This section searches 13 crystals that contain nickel for a mean nearest-neighbour distance of 2.3274 Å, with a tolerance of 0.0100 Å. Each candidate is calculated in turn with PBEsol using VASP 6.6.1.

For all candidates, the mean atomic mass is already available, as listed below.

```
candidate           mean atomic mass (u)
LaMgNi4 (F-43m)                       66
NiCu2Ag (R3m)                         73
Ni3TeO6 (R3)                          40
CoNi2 (C2/m)                          59
Al2Ni7Si2 (P-6m2)                     47
LaZn2Ni (Cmmm)                        82
CoNi2Pd (P2/m)                        71
NiCuSn (P3m1)                         80
NiSe2 (Pa-3)                          72
FeNi9Pt2 (P4/mmm)                     81
CoNi3Si2Ge2 (P4mm)                    55
NiCuRu2 (R3m)                         81
Al3CoNiIr (P3m1)                      65
```

For crystals that contain nickel, earlier results indicate that the mean atomic mass and the mean nearest-neighbour distance mostly rise together: a higher mean atomic mass tends to accompany a larger mean nearest-neighbour distance. The choice of candidates follows this.

For CoNi2, the first candidate, the calculation gives 2.4270 Å.

The result lies above the target. The search therefore moves to Al2Ni7Si2, whose mean atomic mass is lower at 47 u, and obtains 2.3159 Å.

To raise the value, the next candidate is CoNi3Si2Ge2, with a higher mean atomic mass of 55 u. Its result is 2.3514 Å.

The search ends without a match. According to the results obtained and the rule guiding the search, the wanted crystal should have a mean atomic mass between 47 u and 55 u, yet no candidate still untried falls in this range. The nearest value, 2.3159 Å, belongs to Al2Ni7Si2.